I looked for the pressure at which In2TeS (Ima2) has a lattice parameter c of 7.985 Å, allowing 0.020 Å either way, and used PBE in CP2K for every run. The available settings are 0, 1, 2, 3 and 4 GPa. No runs are possible between or beyond these values.

I started at 1 GPa, which gave 8.280 Å. The value so far is too high. Since pressure usually shortens the lattice parameters, I moved to 2 GPa, which gave 8.166 Å. Following a straight line through the last two runs leads to about 3.6 GPa. The nearest available setting, 4 GPa, gave 7.988 Å. Since this lies within the tolerance, no further runs were needed. The search took three runs in total.